Search among 8 films that contain hydrogen for one with an ionisation energy of 2.894 eV, with a tolerance of 0.100 eV. The ionisation energy of each candidate is calculated in turn, with PBE in VASP.

Previous calculations give these band gaps for the candidates.

```
candidate       crystal structure                   film  band gap (eV)
LiMgH3(11-20)                 R3c                  7.4 Å            3.0
CaGaGeH(11-20)               P3m1                 10.4 Å            0.5
Rb2KScH6(110)               Fm-3m                 13.0 Å            2.7
RbKH2(11-20)                 R-3m                  8.3 Å            2.4
CsRbH2(11-20)                R-3m                  6.6 Å            1.8
LaH3(110)                   Fm-3m                  7.9 Å            1.1
InHO2(100)                 Pmn2_1                 16.7 Å            1.5
Mg2HF3(100)                     –  9 Å, H at the surface            4.4
```

Previous data on films that contain hydrogen link a larger band gap to a higher ionisation energy in most cases, and that steers which candidate comes next.

A first calculation on RbKH2(11-20) returns 3.330 eV. Above target, so the next pick is CsRbH2(11-20), whose band gap, 1.8 eV, is smaller. Result: 2.957 eV. Close enough to 2.894 eV. This crystal is the one, found after two runs.